One candidate at a time, the minimum direct gap is calculated with rev-vdW-DF2 in VASP until one of 10 sheets that contain sulfur gives 2.3 eV within 0.1 eV. Earlier calculations give the following mean nearest-neighbour distance for the candidates.

| candidate | form | mean nearest-neighbour distance (Å) |
|---|---|---|
| SnSb2Te2S2 | 2 layers | 2.889 |
| SnSO4 | 2 layers | 1.611 |
| TiZnAs2S8 | 2 layers | 2.227 |
| SnS2 | 4 layers | 2.594 |
| NbS2Br2 | 2 layers | 2.400 |
| Ga2TeS | single layer | 2.485 |
| GeSnSe3S | single layer | 2.564 |
| GeSnTeS | 2 layers | 2.658 |
| WTeS | single layer | 2.533 |
| Sc2Ge2S5 | single layer | 2.598 |

Guide for the search: in sheets that contain sulfur, earlier results pair a larger mean nearest-neighbour distance mostly with a smaller minimum direct gap.

First candidate: SnSb2Te2S2, with a minimum direct gap of 0.2 eV. Since the value is below the target, TiZnAs2S8 follows, with its smaller mean nearest-neighbour distance of 2.227 Å. It gives 0.3 eV. A smaller mean nearest-neighbour distance should raise the result. Candidate SnSO4 (1.611 Å) gives 3.9 eV. No crystal found. The results and the search rule place the mean nearest-neighbour distance of the wanted crystal between 1.611 Å and 2.227 Å. None of the remaining untried candidates lies in that interval. Nearest value: 3.9 eV, for SnSO4.